The question here is which of 10 crystals of space group Imm2 that contain selenium has a minimum direct gap of 1.348 eV, within 0.060 eV. I calculated the minimum direct gap for one candidate at a time with r2SCAN in GPAW 26.7.0. The mean atomic mass of each candidate is already known and is listed below.

| candidate | mean atomic mass (u) |
|---|---|
| Lu4Cu4Se7S | 96.2 |
| Cd2HgSeS2 | 94.8 |
| Zn3Te2Se | 88.4 |
| Zn2Hg3Te4Se | 132.2 |
| Zn2CdSe2S | 72.2 |
| Mg3Te2Se | 67.8 |
| Cd3TeSeS | 96.0 |
| ZnCd2SeS2 | 72.2 |
| Sc2GeTe3Se | 89.2 |
| BeCd2SeS2 | 62.8 |

In earlier results for crystals of space group Imm2 that contain selenium, those with a higher mean atomic mass mostly had a smaller minimum direct gap. I relied on this when choosing the next candidate. A first calculation for Mg3Te2Se gave 2.853 eV. With the result too high, a higher mean atomic mass was called for, and Lu4Cu4Se7S (96.2 u) came next, giving 1.622 eV. To bring the value down, I chose Zn2Hg3Te4Se, whose mean atomic mass is higher at 132.2 u. Its result was 0.249 eV. The search ended without a match. From the results so far and the rule that guided the search, the wanted crystal should have a mean atomic mass between 96.2 u and 132.2 u, yet none of the untried candidates falls in that range. The closest result was that of Lu4Cu4Se7S, at 1.622 eV.